For TiVN2 (R-3m), the task is to find the biaxial strain in the (0001) plane at which the mean nearest-neighbour distance comes to 2.0833 Å, give or take 0.0009 Å. The runs were done with PET-OMat-S in UPET 0.3.1. Since the calculations can only be done at -2.25, -1.5, -0.75 and 0 %, the question really comes down to which of these settings gets closest.

At 0 %, the starting point, the result is 2.0892 Å. The current result is too high, and stretching a crystal usually moves its atoms apart. Putting those two together, the next setting to try was -0.75 %. It gave 2.0831 Å. That is within the tolerance, so the search stops here.